The question for this entry: at which share of Se replaced by S does the lattice parameter c of MgSe (wurtzite) reach 6.7648 Å, within 0.0010 Å? We answer it with SevenNet-l3i5+D3(BJ) calculations in SevenNet. Runs are possible only at 0, 2.78, 4.17 and 6.25 %.

Our first setting is 6.25 %. It gives 6.7583 Å.
With the first run at an end of the range and its value too low, there is just one side left to search. Next in line is 2.78 %, giving 6.7693 Å.
Fitting a straight line to the last two runs gives an estimate of about 4.2 %. We take 4.17 %, as close as we can get, and obtain 6.7650 Å.
That is within the tolerance, so the search ends here.